Finding a suitable ionisation energy among films that contain silicon

The task is to find which of 13 films that contain silicon has an ionisation energy of 6.537 eV, within 0.100 eV. We shall calculate the ionisation energy with PBEsol in CP2K, taking one candidate after another. Note for beginners: the structures were not relaxed with the same method. That step was done beforehand with r2SCAN. Earlier calculations give the band gap for every candidate, as shown here.

\begin{tabular}{lrrr}
\hline
candidate & crystal structure & film & band gap (eV) \\
\hline
SiGe2(001) & C2/c & 9.7 Å, H-capped & 0.90 \\
Li2SiO3(110) & Cmc2\_1 & 14.0 Å & 4.33 \\
Ge2SiN4(010) & P2\_1/m & 6.0 Å & 1.38 \\
CuSi2N3(110) & Cmc2\_1 & 9.5 Å & 2.04 \\
ZnSi2SnO6(001) & C2/c & 10.2 Å & 2.82 \\
HfSiC2(11-20) & R3m & 9.9 Å & 0.80 \\
Si3Sn(11-20) & P3m1 & 4.0 Å, H-capped & 2.77 \\
SiO2(001) & C2/c & 3.4 Å & 4.78 \\
HfSi2C3(110) & Cmc2\_1 & 9.9 Å & 0.71 \\
Si5Sn(11-20) & P3m1 & 8.0 Å, H-capped & 1.16 \\
Si3Ge2(001) & C2/m & 10.7 Å, H-capped & 1.22 \\
SiSn(0001) & P-6m2 & 20.9 Å, H-capped & 0.21 \\
Si2GeSnC2(100) & I-4m2 & 3.5 Å & 0.43 \\
\hline
\end{tabular}

In earlier results for films that contain silicon, the band gap and the ionisation energy mostly rise together, with a larger band gap going with a higher ionisation energy. This tells us which candidate to pick.

Our first calculation is for CuSi2N3(110), and it gives 4.617 eV. The result is below the target, so the next candidate should have a larger band gap. We choose Li2SiO3(110), with 4.33 eV, and get 5.750 eV. That falls short of the target, so we choose a candidate with a larger band gap, namely SiO2(001) at 4.78 eV. The calculation gives 8.427 eV. It is worth pausing to see why we stop here. The guiding rule, together with what we have calculated, tells us that band gap ought to lie between 4.33 eV and 4.78 eV. When we check the remaining candidates, none of them does. The best result we obtained was for Li2SiO3(110), at 5.750 eV, after three runs in all.